Here are 9 sheets that contain germanium. We want one whose effective electron mass comes to 0.837 mₑ, within 0.030 mₑ. Candidates are calculated one after another with rev-vdW-DF2 in Quantum ESPRESSO 7.5. The following table shows the minimum direct gap of each candidate. These values come from earlier calculations.

```
candidate            form  minimum direct gap (eV)
Ge2PBr       single layer                    1.212
Ge2BrN           2 layers                    1.155
Ge2Sn2TeS3   single layer                    0.901
Ge2BiSb3Te8  single layer                    0.577
GeI2             4 layers                    2.062
GeP          single layer                    1.707
TlGeF3           2 layers                    3.577
GeSiO3           2 layers                    3.794
GeH              2 layers                    0.935
```

Among sheets that contain germanium, a larger minimum direct gap usually goes with a larger effective electron mass. The search uses this as a guide.

First up is GeP, with a result of 0.270 mₑ. The result falls short. We turn to a crystal with a larger minimum direct gap: TlGeF3, at 3.577 eV. Its result is 0.849 mₑ. That makes this crystal the answer. It took two runs to find it.